Which biaxial strain in the (001) plane gives Mg2ZnCl6 (C2/m) the wanted mean nearest-neighbour distance

The target is a mean nearest-neighbour distance of 2.464 Å for Mg2ZnCl6 (C2/m), within 0.002 Å, and the setting to find is the biaxial strain in the (001) plane. The runs used PBE+D3(BJ) in VASP. We can only run the calculations at -2, -1, 0, +1 and +2 %.

I started at 0 %, which gives 2.480 Å. The value so far is too high. Since stretching a crystal usually moves its atoms apart, the next run was -1 %, which gave 2.472 Å.

The linear estimate from the last two runs is about -2.0 %. The closest setting available is -2 %, giving 2.463 Å. This lies within the tolerance of the target, which ends the search.